We look for a crystal with a density of 6.933 g/cm³, allowing 0.200 g/cm³. There are 12 candidates, all crystals of space group P3m1. The calculations use PET-OMAD-S in UPET, one candidate at a time.

Known values of the mean atomic mass for all candidates:

| candidate | mean atomic mass (u) |
|---|---|
| Hf2TiNb3N6 | 64 |
| Ga4P3N | 48 |
| MgMoN2 | 37 |
| SnC | 65 |
| ZnSiN2 | 30 |
| CuAgPdSb | 100 |
| MgSnPbSe3 | 98 |
| GaInB2N4 | 33 |
| WMoSi2C4 | 48 |
| In2Cu2Au | 111 |
| InAg2Au | 132 |
| Ti2WCN2 | 53 |

Earlier results for crystals of space group P3m1 help here. In these, the density is mostly higher when the mean atomic mass is higher. The first candidate is CuAgPdSb. Its density comes out as 9.561 g/cm³. Too high. Next is SnC, whose mean atomic mass is lower (65 u). The result is 6.809 g/cm³. This crystal fits. The search stops here.